My goal was a strain normal to the plane of 1.583 % for AsSI (Pnma), within 0.100 %, by adjusting the biaxial strain in the (001) plane. I did the calculations in GPAW 26.7.0 at the r2SCAN+D3(BJ) level. Runs are possible only at -2, -1, +1 and +2 %.

At +2 %, the first result was -1.285 %.

The last result was too low, and since a crystal that is stretched in a plane usually gets thinner across it, +1 % was the sensible next setting. That run gave -0.667 %.

A straight line through the last two runs reaches the target at about -2.6 %. The nearest setting I could use was -2 %, and it gave 1.536 %.

Close enough to the target, so I stopped here.